We looked for the pressure that brings the maximum zone-centre phonon frequency without LO shift of NbB2 (P6/mmm) to 832.75 cm⁻¹, with a tolerance of 1.00 cm⁻¹, using PBEsol in VASP 6.6.1. Our choice was restricted to the settings we could actually run, which were 0, 2, 4, 6 and 8 GPa.

At 0 GPa, the result is 817.84 cm⁻¹. The value from the first run, at the extreme setting, was too low. With only one direction left to go, we moved on to 2 GPa. This run gave 825.50 cm⁻¹.

Following a straight line through the two latest points, the target should be at roughly 3.9 GPa. At 4 GPa, the closest setting available, we get 833.02 cm⁻¹. This meets the target of 832.75 cm⁻¹ within the tolerance, which ends the search.